What biaxial strain in the (010) plane puts the strain normal to the plane of W3MoTe8 (Imm2) at -0.5 %? Within 0.1 % is good enough. We try settings one by one with rev-vdW-DF2 in VASP. Runs are possible at -2, -1, +1 and +2 %. That's the full list.

Let's begin at -1 %. We get 0.5 %. Our value is too high. Because a crystal that is stretched in a plane usually gets thinner across it, the next step is +2 %. It gives -1.0 %.

Put a straight line through those two points. The target sits at roughly +1.0 %. We run +1 %, the nearest setting, and get -0.5 %. That is within the tolerance. We stop here.

The table below lists every run so far, in order.

| strain (%) | normal strain (%) |
|---|---|
| -1 | 0.5 |
| 2 | -1.0 |
| 1 | -0.5 |